## Reaching a target band gap in SnS2 (P6_3mc) by varying the number of layers

We want the number of layers at which SnS2 (P6_3mc) has a band gap of 1.567 eV. A deviation of up to 0.020 eV is acceptable. The calculations use PBE+D3 in Quantum ESPRESSO. The atomic positions and cells had already been relaxed with PBE+D3(BJ). Only the settings 1, 2, 3 and 5 layers are open to us.

We begin at 5 layers. The result is 1.200 eV. The first run used an extreme setting. Its value is too low. Only settings on one side remain. The next run uses 2 layers. It gives 1.441 eV. The value moved toward the target but did not reach it. We continue to 1 layer, which gives 1.565 eV. This meets the target within the tolerance. The search took three runs.

Below, each run appears once, in the order in which it was made.

```
layers	band gap (eV)
5	1.200
2	1.441
1	1.565
```